We searched for the biaxial strain in the (001) plane at which the mean nearest-neighbour distance of ZrHfO4 (P2_1/m) equals 2.0567 Å to within 0.0004 Å. All runs used PBEsol as implemented in VASP 6.6.1. No setting other than -1.6, -0.8, 0, +0.8 and +1.6 % is accessible to the calculations.

The initial run at -1.6 % resulted in 2.0648 Å. The search began at an extreme setting. That run gave a value above the target. All remaining candidates therefore lie on one side. The next run, at -0.8 %, gives 2.0646 Å. A further step in the same direction, to 0 %, gave 2.0636 Å. Since the last step moved toward the target without reaching it, we went on to +0.8 %. This gave 2.0599 Å. The last two runs define a straight line that meets the target at roughly +1.49 %. The nearest setting we could use was +1.6 %, and it gave 2.0567 Å. This meets the tolerance. In total, the search required five runs.

All runs are collected in the following table in chronological order.

```
strain (%)  mean nearest-neighbour distance (Å)
-1.6                                     2.0648
-0.8                                     2.0646
0                                        2.0636
0.8                                      2.0599
1.6                                      2.0567
```